# Search among crystals of space group P-43m that contain antimony for a target Young's modulus

The question was which of 9 crystals of space group P-43m that contain antimony has a Young's modulus of 63 GPa, within 5 GPa. We calculated the Young's modulus for one candidate at a time with PBE in VASP.

Values of formation energy for all candidates were available from earlier calculations:

| candidate | formation energy (eV/atom) |
|---|---|
| Ga4Sb3As | -0.19 |
| Zr4Co4Sb3P | -0.77 |
| AlGa3Sb4 | -0.16 |
| Ga4SbAs3 | -0.28 |
| Zr4Co4Bi3Sb | -0.52 |
| Ti4Co4Sb3As | -0.68 |
| Al4SbP3 | -0.45 |
| In4SbAs3 | -0.20 |
| Al4SbAs3 | -0.38 |

The choice followed earlier results for crystals of space group P-43m that contain antimony, in which a higher formation energy was mostly accompanied by a lower Young's modulus.

For Zr4Co4Sb3P, the first candidate, the result was 196 GPa. This was too high, so a crystal with a higher formation energy came next: Ga4SbAs3, whose formation energy is -0.28 eV/atom. It gave 88 GPa. A straight line through the last two results put the target at a formation energy of about -0.17 eV/atom. The nearest remaining candidate was AlGa3Sb4 (-0.16 eV/atom), which gave 65 GPa. That matched the target of 63 GPa, and no further crystals were checked.